Which of 15 films that contain cobalt has a density of states near the Fermi level of 0.423 states/eV per atom, within 0.040 states/eV per atom? Candidates are calculated one at a time with PBEsol using VASP.

The table below lists the mean nearest-neighbour distance of each candidate. These values come from earlier calculations.

| candidate | crystal structure | film | mean nearest-neighbour distance (Å) |
|---|---|---|---|
| Co3Ge2(11-20) | P-6m2 | 5.8 Å | 2.35 |
| TiAl2Co(11-20) | R3m | 5.7 Å | 2.39 |
| Fe2Co(100) | Fmmm | 4.2 Å | 2.36 |
| Al3CoNiCu(010) | Amm2 | 4.1 Å | 2.46 |
| CoReB(100) | Pnma | 5.6 Å | 2.09 |
| CoPdSi2(001) | P2_1 | 4.6 Å | 2.33 |
| MnCoB4(110) | Pmm2 | 7.1 Å | 1.81 |
| CoIr(001) | C2/m | 12.9 Å | 2.50 |
| CoNiRu(11-20) | P3m1 | 3.8 Å | 2.35 |
| CoSi2(311) | fluorite | 8.0 Å | 2.28 |
| CoNiB2(110) | Amm2 | 5.2 Å | 1.92 |
| Co2Pd(100) | Immm | 3.9 Å | 2.38 |
| CoRuSi2Sb2(11-20) | R3m | 6.2 Å | 2.39 |
| TiAl2CoNi2(010) | Amm2 | 4.1 Å | 2.43 |
| MnCoS2(10-10) | P-3m1 | 11.3 Å | 2.24 |

Earlier results for films that contain cobalt show a trend. Those with a larger mean nearest-neighbour distance mostly have a higher density of states near the Fermi level. This trend guides the choice of candidates.

First, Co3Ge2(11-20) is calculated. It gives 1.112 states/eV per atom. The value is too high. The next crystal, CoReB(100), has a smaller mean nearest-neighbour distance of 2.09 Å. The result is 0.803 states/eV per atom. The value exceeds the target. The search moves to a smaller mean nearest-neighbour distance. CoNiB2(110) has 1.92 Å and gives 0.450 states/eV per atom. This crystal is the one that was searched for.